### Target effective electron mass in crystals that contain phosphorus

The task is to find, among 10 crystals that contain phosphorus, one with an effective electron mass of 0.08 mₑ, within 0.02 mₑ. Candidates are calculated one by one with LAK in VASP. The table lists the minimum direct gap of each candidate from earlier calculations.

| candidate | structure | minimum direct gap (eV) |
|---|---|---|
| BiPO4 | Cmcm | 4.7 |
| Al3BAs2P2 | Pm | 1.4 |
| In5AsP4 | I-4m2 | 1.1 |
| GaBSbP | P3m1 | 1.3 |
| AlBSbP | P3m1 | 1.6 |
| K5PS4Cl2 | Amm2 | 3.3 |
| BiPS4 | Cmcm | 1.9 |
| Na2AsPH8O10 | Pm | 5.0 |
| TaRuP | half-Heusler | 1.9 |
| InP | zinc blende | 1.3 |

For crystals that contain phosphorus, minimum direct gap and effective electron mass mostly rise together in earlier results. A larger minimum direct gap thus points to a larger effective electron mass. This rule is limited to crystals that contain phosphorus.

We start with GaBSbP, which gives 0.38 mₑ. Since the result is too high, the next choice is In5AsP4, with a smaller minimum direct gap of 1.1 eV. The calculation gives 0.08 mₑ. Its result meets the target of 0.08 mₑ. This crystal is the answer.